Selecting from crystals of two elements by density

Among 9 crystals of two elements, we look for one with a density of 4.15 g/cm³, within 0.20 g/cm³. The density is calculated with PBE using GPAW, for one candidate after another.

We start from the mean atomic mass, which is known for all candidates. It is listed here:

| candidate | mean atomic mass (u) |
|---|---|
| Mg2Bi (P-6m2) | 86 |
| Al7Pt (Cmmm) | 48 |
| Si3Ge (Pmn2_1) | 39 |
| In2Te3 (Imm2) | 122 |
| SrPd2 (cubic Laves) | 100 |
| Hf2Nb (P-3m1) | 150 |
| CoCu3 (Cu3Au type) | 62 |
| ZnPb2 (I4/mcm) | 160 |
| CoAg (WC type) | 83 |

Among crystals of two elements, earlier results show a general pattern: where the mean atomic mass is higher, the density is mostly higher as well. This helps guide the search.

Our first choice is SrPd2, and its density turns out to be 7.99 g/cm³.

Too high. Si3Ge, with a lower mean atomic mass of 39 u, comes next. It yields 3.06 g/cm³.

A linear estimate from the two most recent results suggests a mean atomic mass of roughly 52 u. The closest candidate left is Al7Pt, at 48 u, which yields 5.00 g/cm³.

After three runs, it is worth taking stock. The rule behind the search, together with the values computed so far, places the wanted mean atomic mass between 39 u and 48 u. None of the candidates left to try has a value in that interval, so the search stops at this point. Of the crystals computed, Al7Pt came closest, at 5.00 g/cm³.